### Finding the share of Ge replaced by Sn that gives SiGe3S8 (C2) the formation energy we want

For SiGe3S8 (C2), we look for the share of Ge replaced by Sn that brings the formation energy to -0.3567 eV/atom, within 0.0010 eV/atom. Each run uses PBE in SIESTA. The runs are limited to 0, 33.3, 66.7 and 100 %, and nothing in between.

Running first at 0 %, we get -0.3505 eV/atom.

Starting at an end of the range, we get a value that is too high. That leaves one direction to search in. 33.3 % comes next and gives -0.3562 eV/atom.

This one lands close enough to -0.3567 eV/atom, inside the tolerance, and the search ends.